Selecting one of the crystals of space group Imm2 that contain selenium by its band gap

The question here is which of 9 crystals of space group Imm2 that contain selenium has a band gap of 0.271 eV, to within 0.050 eV. I calculated the band gap of the candidates one after another with PBEsol+D3(BJ), using GPAW 26.7.0. I took the crystal structures from earlier relaxations performed with PBEsol.

The mean atomic mass of each candidate is already known and is listed in the table below.

```
candidate   mean atomic mass (u)
MgCd2Se3                    81.0
Mg5TeSe4                    56.5
Cd5TeSe4                   100.6
Mg2HgSe3                    81.0
Zn2HgSe3                    94.7
Hg5TeSe4                   144.6
Cd3Te2Se                   111.9
Hg5TeSe2S2                 135.3
Zn5TeSe4                    77.0
```

For crystals of space group Imm2 that contain selenium, previous results indicate that the band gap is mostly smaller when the mean atomic mass is higher. This guided my selection.

I started the search with Zn2HgSe3, whose band gap came out as 0.330 eV. Since the result is above the target, the next candidate was Cd5TeSe4, with a higher mean atomic mass of 100.6 u. This gave 0.288 eV. This crystal is therefore the one I was looking for.